At which strain along [001] under uniaxial stress does TiW (Cmmm) reach a density of states near the Fermi level of 1.426 states/eV per atom, to within 0.006 states/eV per atom? This is settled by PBEsol+SOC calculations run in Elk 10.4.9. Structures were relaxed beforehand with PBE. Of all possible settings, only 0, +1.2, +2.4 and +3.6 % can be used in a run.

A first run is made at 0 % and gives 1.383 states/eV per atom. Since the opening run already used the extreme setting and fell short, the search can only move one way from here. Running +1.2 % next: 1.412 states/eV per atom. The value moved toward the target without reaching it. A run further along, at +2.4 %, returns 1.444 states/eV per atom. No setting meets the tolerance. +1.2 % and +2.4 % are neighbours and bracket 1.426 states/eV per atom, yet both miss. The nearer one is +1.2 %, with 1.412 states/eV per atom. Linear interpolation puts the target at roughly +1.7 %.

All runs described above are listed below in the order they were made.

| strain (%) | DOS within 0.2 eV of the Fermi level (states/eV per atom) |
|---|---|
| 0 | 1.383 |
| 1.2 | 1.412 |
| 2.4 | 1.444 |